# Finding a target effective electron mass among sheets that contain sulfur

This section describes a search among 12 sheets that contain sulfur for an effective electron mass of 0.144 mₑ, allowing 0.020 mₑ. Candidates are calculated one at a time with LDA in GPAW. The atomic positions and cell shapes had already been relaxed with PBE+D3(BJ) before the present calculations. For each candidate, the minimum direct gap is already known from earlier calculations, and we list it below.

| candidate | form | minimum direct gap (eV) |
|---|---|---|
| TiSn2S6 | single layer | 0.84 |
| Sb6Te8S | single layer | 0.87 |
| Sb4Se3S3 | 2 layers | 0.39 |
| GaInS2 | 4 layers | 0.79 |
| W2MoSe2S4 | single layer | 1.76 |
| GeSn2Se4S2 | single layer | 0.33 |
| Sb2S3 | 3 layers | 0.30 |
| HfS3 | 2 layers | 0.95 |
| Sn3Se5S | single layer | 1.15 |
| PtSnSeS3 | 2 layers | 1.08 |
| HfS2 | 3 layers | 1.76 |
| WMo2Se2S4 | single layer | 1.71 |

We know from earlier results that, within sheets that contain sulfur, a larger minimum direct gap usually comes with a larger effective electron mass, and we let this guide the choice. Starting with GeSn2Se4S2, we obtain an effective electron mass of 0.338 mₑ. This is too high, so the next candidate should have a smaller minimum direct gap. We take Sb2S3, with a minimum direct gap of 0.30 eV, and obtain 0.141 mₑ. The result agrees with the target within the tolerance, so the search ends with this crystal.